# On the biaxial strain in the (001) plane required for a prescribed minimum direct gap of Ba2ZrTiO6 (Fm-3m)

The aim is to identify the biaxial strain in the (001) plane for which Ba2ZrTiO6 (Fm-3m) exhibits a minimum direct gap of 2.289 eV within 0.006 eV. The calculations employ LDA as implemented in SIESTA 5.4.2. In the present work, only the settings 0, +0.5, +1 and +1.5 % were accessible to calculation.

An initial calculation at 0 % yields 2.323 eV. A result that is too high at the outermost setting leaves only one direction open. The subsequent run therefore used +1 %, for which the value was 2.248 eV. A straight line through the last two runs reaches the target at approximately +0.45 %. The nearest available setting, +0.5 %, gives 2.286 eV. The value thus meets the target of 2.289 eV within the stated tolerance, and the search ends here after three runs.